### Searching crystals of space group P-4m2 for a given maximum zone-centre phonon frequency without LO shift

Which of 8 crystals of space group P-4m2 has a maximum zone-centre phonon frequency without LO shift of 309.12 cm⁻¹, within 4.00 cm⁻¹? Candidates are calculated one by one with PET-OMAD-S+D3(BJ) in UPET. Known from earlier calculations, the bulk modulus values of the candidates are as follows.

```
candidate,bulk modulus (GPa)
GaInP2,77
In2AsP,64
GaInAs2,63
GaInSb2,50
Cd6SeS5,63
Ga2AsP,75
Be2TeS,81
Ga2SbAs,62
```

Earlier results for crystals of space group P-4m2 show that a higher bulk modulus mostly goes with a higher maximum zone-centre phonon frequency without LO shift. This guides the choice.

1. Ga2AsP comes first, with a maximum zone-centre phonon frequency without LO shift of 351.88 cm⁻¹.
2. Above target, so In2AsP is chosen for its lower bulk modulus of 64 GPa. It yields 310.72 cm⁻¹.

This is the crystal that was looked for.